Volume per atom of AlGaIn2As2P2 (Pm) as a function of biaxial strain in the (010) plane

We search for the biaxial strain in the (010) plane that brings the volume per atom of AlGaIn2As2P2 (Pm) to 25.80 Å³. The tolerance is 0.07 Å³. All runs use PBE in VASP 6.6.1. Runs are possible only at 0, +1.2, +2.4 and +3.6 %.

A run at +1.2 % comes first. It gives 25.31 Å³. The value so far is too low. We know that stretching a crystal usually gives it more volume. This points to +2.4 % as the next setting. It gives 25.76 Å³. This falls within the tolerance of the target value, 25.80 Å³. The search ends after two runs.